Which of the crystals that contain sodium has the wanted Young's modulus

You want to know which of 15 crystals that contain sodium comes to a Young's modulus of 35.7 GPa, give or take 5.0 GPa. I work through them one at a time with SevenNet-0 in SevenNet 0.13.0. We already have the mean nearest-neighbour distance for every candidate from earlier calculations. They are:

| candidate | structure | mean nearest-neighbour distance (Å) |
|---|---|---|
| Na4CuAuP2 | C2/m | 2.635 |
| Ba2Na4SrCaBi4 | C2/m | 3.256 |
| Na2Li2SeS | R3m | 2.716 |
| Na4Ta3NbO12 | Im-3m | 2.157 |
| NaSc2AuO4 | C2/m | 2.078 |
| Na2LiAlF6 | Fm-3m | 2.019 |
| Na3I2Cl | C2/c | 3.017 |
| Na3ICl2 | C2/c | 2.880 |
| NaLiMgGeO4 | C2/m | 2.011 |
| Na5LiF6 | P-3m1 | 2.288 |
| NaLi3H8Cl4O4 | C2/m | 1.457 |
| NaSc2AgO4 | C2/m | 2.191 |
| Na2MnZnAs2 | P-4m2 | 2.761 |
| Na2CuSi2O6 | P2_1/c | 1.779 |
| NaSc2CuO4 | C2/m | 1.992 |

Earlier results for crystals that contain sodium show that those with a larger mean nearest-neighbour distance mostly have a lower Young's modulus, and I use that to guide the choice. I start with Ba2Na4SrCaBi4, which gives 25.3 GPa. Since the result lies below the target, I pick Na3I2Cl, whose mean nearest-neighbour distance is smaller at 3.017 Å. It gives 21.6 GPa. Na3I2Cl goes the wrong way, contrary to the rule of thumb. The mean nearest-neighbour distance alone does not decide the result. Since the result lies below the target, I pick Na3ICl2, whose mean nearest-neighbour distance is smaller at 2.880 Å. It gives 25.6 GPa. A linear estimate places the target at a mean nearest-neighbour distance near 2.534 Å. Among the remaining crystals, Na4CuAuP2 with 2.635 Å is closest. It gives 38.6 GPa. This meets the target 35.7 GPa within the tolerance, and the search ends with this crystal.